Finding the biaxial strain in the (001) plane that gives LiScCoH5 (P4/nmm) a chosen maximum zone-centre phonon frequency without LO shift

Goal: a maximum zone-centre phonon frequency without LO shift of 1807 cm⁻¹ for LiScCoH5 (P4/nmm), within 5 cm⁻¹, by choosing the biaxial strain in the (001) plane. Method: PET-OMat-S, run in UPET 0.3.1. Only the settings -3, -1.5, 0, +1.5 and +3 % are open to us.

The first run, at 0 %, gives 1777 cm⁻¹.

The value lies below the target. One point does not fix the direction. So we try +1.5 % next, which gives 1758 cm⁻¹.

A straight line through the last two runs reaches the target at about -2.4 %. The nearest available setting is -3 %. It gives 1832 cm⁻¹.

Fitting a straight line to the last two runs gives about -1.5 %. So the next run is at -1.5 %. It gives 1806 cm⁻¹.

This meets the target within the tolerance. The search took four runs.

Below, each run appears once, in the order in which it was made.

| strain (%) | max. phonon at Γ, no LO shift (cm⁻¹) |
|---|---|
| 0 | 1777 |
| 1.5 | 1758 |
| -3 | 1832 |
| -1.5 | 1806 |